We search 13 crystals of space group Pm-3m that contain phosphorus for one with an entropy at 298 K of 34.40 J/(K·mol of atoms), within 0.60 J/(K·mol of atoms). Each candidate is calculated separately with PET-OMAD-S in UPET 0.3.1.

We already have the mean atomic mass for each crystal, listed below.

| candidate | mean atomic mass (u) |
|---|---|
| La4As3P | 101 |
| Y4Sb3P | 94 |
| La4SbP3 | 96 |
| Y4P3S | 60 |
| Y4AsP3 | 65 |
| La4P3S | 85 |
| Sc4Sb3P | 72 |
| La4PS3 | 85 |
| Sc4As3P | 54 |
| Zr4PN3 | 55 |
| La4AsP3 | 90 |
| Y4SbP3 | 71 |
| Y4PS3 | 60 |

Earlier results show a trend for crystals of space group Pm-3m that contain phosphorus. A higher mean atomic mass usually comes with a higher entropy at 298 K. We choose candidates with this in mind.

The first candidate is Y4P3S. Its entropy at 298 K comes out as 27.83 J/(K·mol of atoms).

The value is below the target. We move to a higher mean atomic mass and try Sc4Sb3P (72 u), which gives 34.60 J/(K·mol of atoms).

The result meets the target of 34.40 J/(K·mol of atoms), so this is our crystal.